We look for a formation energy of -2.7344 eV/atom, within 0.1000 eV/atom, among 11 crystals that contain lead, calculating one candidate at a time with r2SCAN in the unnamed code.

Earlier calculations give the mean nearest-neighbour distance of each candidate:

| candidate | structure | mean nearest-neighbour distance (Å) |
|---|---|---|
| Nb6PbSe16 | Amm2 | 2.5075 |
| Si7PbC8 | P3m1 | 1.8979 |
| CaZr2PbO6 | P4/mmm | 2.2271 |
| Pb4Bi2PN | Amm2 | 2.7904 |
| SiGe4SnPb2 | I-4 | 2.5310 |
| LiCuHgPbTe4 | I-4 | 2.6676 |
| HgPbSeS | P4/mmm | 2.8595 |
| ZnCu2PbS4 | I-42m | 2.3397 |
| Sr2HfPbO6 | I4/m | 2.1837 |
| SrTa2PbO6 | Fm-3m | 2.1883 |
| SrHf2PbO6 | P4/mmm | 2.2287 |

For crystals that contain lead, earlier results suggest that the formation energy is mostly higher when the mean nearest-neighbour distance is larger. We let this guide the search.

First comes Pb4Bi2PN: 0.2789 eV/atom.

The result is above the target, so we move to a smaller mean nearest-neighbour distance. The crystal Sr2HfPbO6, at 2.1837 Å, gives -2.7723 eV/atom.

Sr2HfPbO6 gives -2.7723 eV/atom, close enough to -2.7344 eV/atom, so the search ends here after two runs.